## The mean nearest-neighbour distance of TiVO4 (Cmmm) as a function of biaxial strain in the (010) plane: locating a target value

Using PBEsol in Quantum ESPRESSO, we search for the biaxial strain in the (010) plane at which the mean nearest-neighbour distance of TiVO4 (Cmmm) equals 1.9244 Å, give or take 0.0007 Å. Since calculations could be done at -0.5, 0, +0.5 and +1 % only, the question must be answered among these values.

Starting at 0 %, we find 1.9189 Å.

At present the result is too low. We know that stretching a crystal usually moves its atoms apart, and this points towards +0.5 %. That setting gives 1.9239 Å. That is close enough to 1.9244 Å, and the search stops after two runs.